Among 11 crystals of space group P-3m1 that contain tin, the question is which has a c-axis product of resistivity and mean free path of 16.4 ×10⁻¹⁶ Ω m², within 0.3 ×10⁻¹⁶ Ω m². To answer it, candidates are calculated in turn with r2SCAN in the unnamed code. The following table collects the Fermi velocity of the candidates from earlier calculations.

```
candidate  mean Fermi velocity (×10⁵ m/s)
NiAuSn2                              7.76
AgAuSn2                             10.54
NiAgSn2                              8.20
CuAuSn2                             11.83
NiCuSn2                              9.03
NiPdSn2                              7.75
AuRhSn2                              8.66
CuPdSn2                             10.67
CoAuSn2                              6.54
PdPtSn2                              9.24
AuPdSn2                             10.19
```

Within crystals of space group P-3m1 that contain tin, the c-axis product of resistivity and mean free path has mostly been smaller where the Fermi velocity is higher, according to earlier results. This rule, limited to crystals of space group P-3m1 that contain tin, steers the choice of candidates.

First calculated is NiCuSn2, and the result is 12.2 ×10⁻¹⁶ Ω m². That is too low, so the next candidate has a lower Fermi velocity: NiPdSn2, with 7.75 ×10⁵ m/s. It gives 17.8 ×10⁻¹⁶ Ω m². Joining the last two results by a straight line, the target falls at a Fermi velocity of roughly 8.07 ×10⁵ m/s. Among those left, NiAgSn2 with 8.20 ×10⁵ m/s is nearest, and its result is 16.5 ×10⁻¹⁶ Ω m². This crystal meets the target of 16.4 ×10⁻¹⁶ Ω m², and the search stops after three runs.